**Finding the biaxial strain in the (001) plane that sets the volume per atom of AlGa2As3 (I-4m2)**

Question: at which biaxial strain in the (001) plane does the volume per atom of AlGa2As3 (I-4m2) reach 23.290 Å³, within 0.040 Å³? We answer this with GFN1-xTB calculations in tblite 0.8.0. Runs can be done at 0, +1, +2 and +3 % and nowhere else. Any answer has to come from one of these settings.

Starting point: 0 %. This gives 23.215 Å³. So far the result is too low. From physics, stretching a crystal usually gives it more volume. The next setting is chosen on the side this points to. +2 % gives 23.630 Å³. The results at 0 % and +2 % bracket the target. We try +1 %, which lies in between. The result is 23.421 Å³. The search ends without a match. The target, 23.290 Å³, falls between the results for the neighbouring settings 0 % and +1 %. Both miss it by more than the tolerance. 0 % comes closest, at 23.215 Å³. Interpolating linearly gives about +0.4 %.